At what strain along [0001] under uniaxial stress is the minimum direct gap of Si5Ge (P3m1) equal to 1.224 eV, within 0.020 eV? We settle this with PBE calculations in VASP 6.6.1. Only the settings -2, -1, 0, +1 and +2 % can actually be computed here.

Our first calculation is at 0 %, and it gives 1.166 eV. The value is too low, and one run alone does not show the direction, so we add a run at -2 %. Result: 0.882 eV.

The last step went the wrong way, and a run at +1 %, on the other side, gives 1.215 eV. This is within the tolerance, and no further runs are needed.

The table below lists all the runs described above, in the order they were made.

```
strain (%)  minimum direct gap (eV)
0                             1.166
-2                            0.882
1                             1.215
```